## Finding the biaxial strain in the (100) plane at which BaCu2O2 (I4_1/amd) reaches a target band gap

Target: a band gap of 1.333 eV for BaCu2O2 (I4_1/amd), with a tolerance of 0.010 eV. We vary the biaxial strain in the (100) plane and calculate each case with mBJ in VASP 6.6.1. The crystal structures were relaxed beforehand with r2SCAN, a different method from the one used here. Any run has to use one of -4.5, -3, -1.5 and 0 %. Settings in between are not available.

At 0 % the result is 1.620 eV. The first run used an end of the available range and gave a value above the target. Only settings on one side remain, so −1.5 % is run next. It gives 1.522 eV. A linear estimate through the last two runs points to about −4.4 %. We run the nearest setting, −4.5 %, and obtain 1.336 eV. That lands within the tolerance around the target 1.333 eV, and we stop.